We want to find the pressure at which Zr2HfO6 (P-3m1) has a band gap of 3.459 eV, give or take 0.006 eV. The runs use PBE in CP2K. You can choose from 0, 2.5, 5, 7.5 and 10 GPa. Other settings cannot be run.

The first run, at 10 GPa, gives 3.515 eV. With the first run at the end of the range already too high, every remaining candidate lies on one side. The workflow picks 7.5 GPa and obtains 3.489 eV. A linear estimate from the last two runs suggests 4.6 GPa. The nearest setting on offer is 5 GPa, and it gives 3.461 eV. This is within the tolerance of the target, so the search stops here.